At which strain along [100] under uniaxial stress does the uniaxial stress of GaIn3Pt2 (P-4m2) come to 1.27 GPa, within 0.10 GPa? This is answered with PBE in VASP 6.6.1. The calculations cover only the settings -2, -1, +1 and +2 %.

The first run, at +1 %, gives 0.63 GPa. The next run uses +2 % and gives 1.22 GPa. This choice follows from the last result, which was too low, and from the fact that more stretching needs more tensile stress. This lies close enough to the target of 1.27 GPa. The search stops after two runs.